Which of 13 crystals of space group I-4m2 has a Young's modulus of 240.76 GPa, within 7.00 GPa? To answer this, PBEsol calculations in VASP were run for one candidate at a time. Values of mean nearest-neighbour distance for all candidates were available from earlier calculations and are tabulated below.

```
candidate   mean nearest-neighbour distance (Å)
CaZn2O3                                    2.03
AlSnBrN2                                   2.03
YFeNiSi2                                   2.41
AlIn2SbAs2                                 2.60
Y2VAsO8                                    1.81
SrZnCuGe2                                  2.66
NaLiLu2O4                                  2.21
Al2In3P5                                   2.46
ZrSi2SnO8                                  1.72
Al4GaAs3P2                                 2.41
Zn2CdS3                                    2.36
BeCd2Te2S                                  2.51
Cd5TeSe2S2                                 2.61
```

The search drew on earlier results for crystals of space group I-4m2, in which a larger mean nearest-neighbour distance mostly coincided with a lower Young's modulus.

1. For BeCd2Te2S, the first candidate, the result was 55.78 GPa.
2. Too low. A smaller mean nearest-neighbour distance was sought, and ZrSi2SnO8, at 1.72 Å, gave 247.36 GPa.

The match was found here, after two runs.